Target: a band gap of 4.408 eV within 0.010 eV for K2NaBiF6 (P4/mmm). Variable: pressure. Calculations: HSE06@PBE, GPAW. Structural relaxation was done separately, with PBEsol. The admissible settings are 0, 1.5, 3 and 6 GPa, and no others.

Run 1 (0 GPa): 4.498 eV. Since the first run already sat at an end of the range and came out too high, every remaining candidate lies on one side of it. Next: 1.5 GPa. Result: 4.436 eV.

Since the last step did not go far enough, the next run is further on, at 6 GPa. Result: 4.272 eV. The target lies between the results at 1.5 GPa and 6 GPa, so 3 GPa, between them, is next. It gives 4.378 eV. The target 4.408 eV falls between the results for 1.5 GPa and 3 GPa, which are adjacent settings. Both miss the tolerance. Closest: 1.5 GPa, at 4.436 eV. A straight line between the two results crosses the target near 2.2 GPa.